### A screen of films that contain oxygen by ionisation energy

Among 12 films that contain oxygen, we look for one with an ionisation energy of 7.3 eV, within 0.2 eV, calculating each candidate separately with PBEsol+U in SIESTA. These calculations start from structures that had already been relaxed with PBEsol. Below, the band gap of each candidate is given as found in earlier calculations.

```
candidate         crystal structure    film  band gap (eV)
TiSnO4(100)                  Pmn2_1   4.6 Å            1.7
Cu2O(111)                     Pn-3m   4.9 Å            1.1
BaSrTiSnO6(100)                 I-4  11.3 Å            2.4
ScInCu2O4(010)                 C2/m   4.9 Å            0.9
HfTiO4(100)                  Pmn2_1   7.8 Å            4.2
TiO2(110)                  P4_2/mnm  13.0 Å            2.3
Li2MnO2(0001)                 P-3m1   5.2 Å            1.7
TiSiO4(100)                    Cmmm   9.4 Å            1.1
Cs2CuAuO2(010)                 C2/m  11.6 Å            1.3
TiGe2O6(001)                     C2  17.3 Å            3.9
MgTi2O5(001)                   Cmcm  10.0 Å            2.7
AlInCu2O4(11-20)              P-3m1   4.6 Å            0.6
```

Earlier results for films that contain oxygen show that those with a larger band gap mostly have a higher ionisation energy. This guides the choice of candidates. Calculating AlInCu2O4(11-20) first gives an ionisation energy of 4.8 eV. Too low. A larger band gap should help, so TiO2(110) (2.3 eV) comes next and yields 7.3 eV. This is the crystal that was sought, and no further candidates need to be checked.